Among 8 crystals of space group Pc, which one reaches a transverse speed of sound of 1.7 km/s, within 0.1 km/s? Calculations with PET-OMat-S in UPET 0.3.1 go through them one at a time. The table below gives the known mean atomic mass of each candidate.

| candidate | mean atomic mass (u) |
|---|---|
| HfNbO4 | 56 |
| ZnSiSbAs | 73 |
| ZrVO4 | 34 |
| HfWO4 | 71 |
| AlGaAg2Te4 | 103 |
| HfVS4 | 60 |
| HfVO4 | 49 |
| TiVO4 | 27 |

In earlier results for crystals of space group Pc, a lower transverse speed of sound mostly came with a higher mean atomic mass, so the mean atomic mass serves as a guide.

The first candidate is ZnSiSbAs, with a transverse speed of sound of 2.6 km/s. Above target. Next is AlGaAg2Te4, chosen for its higher mean atomic mass (103 u), and it gives 1.7 km/s. That is a match, which ends the search after two runs.